The task: among 13 crystals that contain hafnium, find one with a maximum zone-centre phonon frequency without LO shift of 295.69 cm⁻¹, give or take 20.00 cm⁻¹. Each candidate is calculated separately with MACE-MPA-0, using MACE. The table below lists the volume per atom of each candidate, known from earlier calculations.

| candidate | volume per atom (Å³) |
|---|---|
| Hf3Sb2S3 (P-62m) | 22.46 |
| HfSnPb3O7 (I4mm) | 15.34 |
| HfNb3N4 (I4/mmm) | 11.21 |
| HfCrC2 (R-3m) | 10.17 |
| ZrHfSiGe (Pmmm) | 18.69 |
| ZrHfPb2O6 (Pmm2) | 14.88 |
| HfTi2VO8 (Pmmm) | 11.15 |
| HfGeN2O (Cc) | 17.12 |
| Hf4P3C (Pmmm) | 16.39 |
| HfTiNb2Si8 (Imm2) | 15.12 |
| HfTi2CN2 (P-3m1) | 10.52 |
| Hf4MoN5 (R-3m) | 11.46 |
| HfSe2 (Pca2_1) | 23.05 |

Earlier results for crystals that contain hafnium show that those with a larger volume per atom mostly have a lower maximum zone-centre phonon frequency without LO shift. We use this to guide the choice.

Our first calculation is for Hf4MoN5, and it gives a maximum zone-centre phonon frequency without LO shift of 469.76 cm⁻¹.

Since the result exceeds the target, the next candidate has a larger volume per atom. This is HfSnPb3O7 (15.34 Å³), which gives 657.60 cm⁻¹.

The result for HfSnPb3O7 moved away from the target, against the rule of thumb. So the volume per atom is not all that counts here. Since the result exceeds the target, the next candidate has a larger volume per atom. This is HfSe2 (23.05 Å³), which gives 188.46 cm⁻¹.

A linear estimate from the last two results suggests a volume per atom of roughly 21.29 Å³. We take Hf3Sb2S3, whose volume per atom of 22.46 Å³ is nearest, and get 297.93 cm⁻¹.

So this crystal is the one we were looking for.